### SnC (P6_3mc): adjusting strain along [1-100] under uniaxial stress to reach a set mean nearest-neighbour distance

We looked for the strain along [1-100] under uniaxial stress at which SnC (P6_3mc) has a mean nearest-neighbour distance of 2.2057 Å, to within 0.0010 Å, using WC in SIESTA 5.4.2. Only the settings -3, -1.5, 0, +1.5 and +3 % were available for the runs.

A first run was made at 0 % and gave 2.1973 Å. Because stretching a crystal usually moves its atoms apart and the last result was too low, the next setting followed directly: +3 %. Its run gave 2.2051 Å. This was close enough to 2.2057 Å, which ended the search after two runs.